This search goes through 12 films that contain nickel to find one with a density of states near the Fermi level of 0.599 states/eV per atom within 0.020 states/eV per atom. The calculations use LDA in Quantum ESPRESSO, one crystal at a time.

The table below gives the mean nearest-neighbour distance of the candidates, as obtained in earlier calculations.

| candidate | crystal structure | film | mean nearest-neighbour distance (Å) |
|---|---|---|---|
| CoNi2O3(001) | Immm | 8.9 Å | 1.9339 |
| NiMo2B2(010) | Immm | 9.0 Å | 2.0189 |
| FeNiB2(010) | Amm2 | 8.4 Å | 1.9103 |
| ZnNi2O3(110) | – | 9 Å, Zn at the surface | 1.9961 |
| CdNi2O3(110) | – | 9 Å, Cd at the surface | 1.9512 |
| TiNi(001) | Cmcm | 18.4 Å | 2.4741 |
| Al2Fe4Ni3(10-10) | – | 10 Å, Al at the surface | 2.3493 |
| NiO(110) | – | 9 Å, Ni at the surface | 1.9513 |
| InNi4Sb(11-20) | P-6m2 | 4.2 Å | 2.4679 |
| CoNiSi4(11-20) | R-3m | 3.7 Å | 2.2571 |
| Mg3Ni2O5(110) | – | 8 Å, Ni at the surface | 1.8486 |
| NiPd(10-10) | R-3m | 3.8 Å | 2.4236 |

Earlier results for films that contain nickel show that those with a larger mean nearest-neighbour distance mostly have a higher density of states near the Fermi level. This guides the choice of the next candidate.

1. Starting with NiO(110), we obtain a density of states near the Fermi level of 0.777 states/eV per atom.
2. The result lies above the target. We therefore move to a smaller mean nearest-neighbour distance and calculate Mg3Ni2O5(110) (1.8486 Å), which yields 0.392 states/eV per atom.
3. From a linear estimate through the last two results, the target lies near a mean nearest-neighbour distance of 1.9038 Å. The closest remaining candidate is FeNiB2(010), at 1.9103 Å, which gives 0.601 states/eV per atom.

The search is complete after three runs, with this crystal as the result.